Finding the strain along [0001] under uniaxial stress that gives a target mean nearest-neighbour distance for MgZnSe2 (R-3m)

Calculations with PBEsol in Quantum ESPRESSO 7.5 were used to find the strain along [0001] under uniaxial stress at which the mean nearest-neighbour distance of MgZnSe2 (R-3m) is 2.6554 Å, within 0.0007 Å. Only -3.6, -2.4, -1.2 and 0 % can be run, and nothing in between.

First run, at 0 %: 2.6640 Å.

The last value is too high, and stretching a crystal usually moves its atoms apart. The next setting is therefore -1.2 %, with a result of 2.6593 Å.

From a linear estimate the target lies at about -2.2 %, so next is -2.4 %, the closest available. It gives 2.6550 Å.

This meets the target within the tolerance. Total: three runs.